I wanted to know at which pressure the volume per atom of Si (Cmcm) reaches 22.00 Å³, within 0.09 Å³. I answered this with calculations using PBE in the unnamed plane-wave code. The answer has to come from runs at 0, 2, 4, 6 and 8 GPa, as I cannot run at any other setting.

At 2 GPa, the first run gives 21.47 Å³.

So far the value is too low. Since pressure lowers the volume per atom, I moved to 0 GPa, which gives 22.01 Å³.

With this result the search is finished, after two runs in total.

From an interpolation between the runs, I estimate that exactly 22.00 Å³ is reached near 0.04 GPa.